Matching a wanted ionisation energy within films that contain titanium

I looked for a crystal among 14 films that contain titanium whose ionisation energy is 6.1 eV to within 0.2 eV, computing one at a time with PBE in VASP 6.6.1. The structures were relaxed with PBEsol beforehand.

Previous calculations provide the band gap for each candidate, listed below.

```
candidate,crystal structure,film,band gap (eV)
MgTi2O5(001),Cmcm,10.0 Å,2.260
TiO2(001),I4_1/amd,12.0 Å,1.399
HfTiO4(100),I-4m2,3.9 Å,3.715
TiInF4(110),P-43m,7.2 Å,0.173
ZrTiO4(100),Pmn2_1,7.8 Å,3.842
TiSnSe4(110),Imma,10.4 Å,0.493
Hf2Ti2TeO7(100),–,"12 Å, Te at the surface",0.493
Cs2TiCl6(111),Fm-3m,5.9 Å,2.402
Sr2TiO4(001),I4/mmm,18.8 Å,2.024
TiSiGeC(11-20),P3m1,3.6 Å,0.245
TiSiO4(100),Cmmm,9.4 Å,0.729
Hf2Ti2SeO7(100),–,"8 Å, Se at the surface",2.603
Ti2InN3(10-10),P-3m1,5.3 Å,0.876
Ti2CO2(100),I-4m2,9.8 Å,0.194
```

The choice uses a trend from earlier results for films that contain titanium: where the band gap is larger, the ionisation energy is mostly higher too.

I started with Ti2InN3(10-10). Its ionisation energy comes out as 5.4 eV. Too low. A larger band gap should help, so the next candidate is TiO2(001), with a band gap of 1.399 eV. It gives 6.1 eV. So this one matches 6.1 eV, and the search ends here.